# Using the pressure to reach a target lattice parameter a for InCoNi (P6_3/mmc)

Using PBE in VASP 6.6.1, we will search for the pressure at which the lattice parameter a of InCoNi (P6_3/mmc) comes to 4.24 Å, allowing a deviation of 0.01 Å. Before you choose, check which settings are available. The calculations exist only for 0, 4, 8, 12 and 16 GPa.

As a first run, we take 0 GPa. This gives 4.35 Å. So far the value is too high. Since pressure usually shortens the lattice parameters, the next setting should lie on the side this points to, so we try 4 GPa. It gives 4.31 Å. A straight line through the last two runs reaches the target at about 11.0 GPa. The nearest available setting is 12 GPa, which gives 4.24 Å. Here the result matches the target of 4.24 Å within the tolerance, and the search ends.